# Dependence of the volume per atom of Pt2SiGe (Pmc2_1) on strain along [010] under uniaxial stress

The strain along [010] under uniaxial stress at which the volume per atom of Pt2SiGe (Pmc2_1) reaches 15.926 Å³, within 0.005 Å³, is determined from MACE-MPA-0 calculations performed with MACE. Runs could be performed at -1.5, -0.75, 0, +0.75 and +1.5 % only.

At 0 %, a value of 15.951 Å³ is obtained. Because stretching a crystal usually gives it more volume and the current value was too high, -0.75 % was chosen for the next run, giving 15.928 Å³. With this value, the target of 15.926 Å³ is reached within the tolerance after two runs, and the search was stopped.